### Screening crystals that contain aluminium for a given elastic constant C11

Question: which of 13 crystals that contain aluminium reaches an elastic constant C11 of 157 GPa, within 9 GPa? Candidates are taken one by one and calculated with SevenNet-0 in SevenNet.

From previous calculations, the volumes per atom of the candidates are:

\begin{tabular}{lrr}
\hline
candidate & structure & volume per atom (Å³) \\
\hline
Al4AgRhRu2 & R-3m & 14.050 \\
AlCu2Mo & F-43m & 13.513 \\
Sc2Al3In2N7 & R3m & 10.623 \\
AlGaO3 & R3 & 9.789 \\
TaMnAlCo & F-43m & 13.345 \\
AlNi6Ru & P4/mmm & 11.394 \\
AlGa2AsP2 & P3m1 & 21.657 \\
TiAlCu & half-Heusler & 16.344 \\
AlNiCuAg & F-43m & 13.577 \\
Nb2Al5Cu2Rh5 & P4mm & 14.053 \\
AlGa2InS6 & R3 & 19.386 \\
Al2GaNi2 & P3m1 & 13.857 \\
Al4SbAs2P & R3m & 24.200 \\
\hline
\end{tabular}

To choose among the candidates, we use what earlier results show for crystals that contain aluminium: a larger volume per atom mostly comes with a lower elastic constant C11. For AlGa2InS6, the first candidate, the result is 118 GPa. Since the value lies below the target, we take TiAlCu, whose volume per atom is smaller at 16.344 Å³. Its result is 155 GPa. This crystal is the one that was looked for, so the search stops here.